Locating a target minimum direct gap among crystals that contain phosphorus

Among 12 crystals that contain phosphorus, one with a minimum direct gap of 0.5 eV, within 0.1 eV, is sought. Candidates are calculated one at a time with r2SCAN in VASP.

The table gives the known mean atomic mass of each candidate.

```
candidate	structure	mean atomic mass (u)
Al2Ga6AsP7	P3m1	48
InP	wurtzite	73
In3AgP2Te2	P-4m2	96
Al5As2P2N	R3m	36
In5AsP3N	Imm2	76
GaIn2SbP2	P3m1	81
ScNiP	half-Heusler	45
Al3InAsP3	Pmm2	45
In4AsP3	Cm	78
NaSrP	P4/nmm	47
BeSnP2	I-42d	47
Mg2PCl	P-6m2	29
```

Among crystals that contain phosphorus, a higher mean atomic mass has mostly come with a smaller minimum direct gap in earlier results, which guides the selection.

The first candidate is In3AgP2Te2, with a minimum direct gap of 0.3 eV.

This result is too low, so a crystal with a lower mean atomic mass is taken next: GaIn2SbP2, with a mean atomic mass of 81 u. It gives 0.4 eV.

The result meets the target of 0.5 eV within the tolerance, so this is the crystal sought.